**Selecting from crystals that contain aluminium by shear modulus**

The task: find one of 12 crystals that contain aluminium whose shear modulus is 74 GPa, within 4 GPa. We calculate candidates one by one with PBE in the unnamed plane-wave code. We already know the formation energy of every candidate from earlier calculations. Here they are.

```
candidate,structure,formation energy (eV/atom)
AlGa4Sb5,I-4m2,-0.1616
YAl3N4,Cmmm,-1.0778
Al2GaIn3As3P3,P31m,-0.3119
AlGaAg2Te4,I-4,-0.3229
CaLaAl2O6,Fm-3m,-2.9361
Ca2TaAlO6,P4/mmm,-2.9772
Al2Cu2Pt,C2/m,-0.5008
Al3GaSbAs2P,Cm,-0.3743
AlIn2SbAs2,Imm2,-0.2245
ScAlO3,P4/mbm,-3.0089
Al2Ru,Fddd,-0.6995
Al2FeCo,Heusler,-0.4632
```

The choice follows a trend from earlier results for crystals that contain aluminium: a higher formation energy mostly comes with a lower shear modulus. The search begins with Al3GaSbAs2P, at a shear modulus of 38 GPa. The value falls short. We choose Al2Ru, whose formation energy of -0.6995 eV/atom is lower. The calculation yields 103 GPa. A straight line through the two latest results points to a formation energy near -0.5544 eV/atom. The remaining candidate closest to this is Al2Cu2Pt (-0.5008 eV/atom). The calculation yields 42 GPa. Compare the remaining candidates with the range from -0.6995 eV/atom to -0.5008 eV/atom. The results so far and the search rule put the wanted formation energy inside this range. No untried candidate lies inside it. The search therefore ends without a result. Of the crystals computed, Al2Ru gives the closest value, 103 GPa.